Finding the share of Ge replaced by Pb that gives GeSe (R-3m) a chosen lattice parameter b

What share of Ge replaced by Pb gives GeSe (R-3m) a lattice parameter b of 4.25 Å, within 0.02 Å? rVV10 calculations in VASP 6.6.1 provide the answer. Calculations are available only at 0, 25, 50, 75 and 100 %.

The search starts at 25 %, which gives 3.96 Å. A second run is needed to find the direction, as the value is too low. At 0 % it gives 3.87 Å. Since the last step went the wrong way, 75 %, on the other side, comes next and gives 4.15 Å. Right direction, not far enough: the next run, at 100 %, gives 4.26 Å. This meets the target of 4.25 Å within the tolerance after four runs. By interpolation, the value 4.25 Å itself lies at about 97.7 %.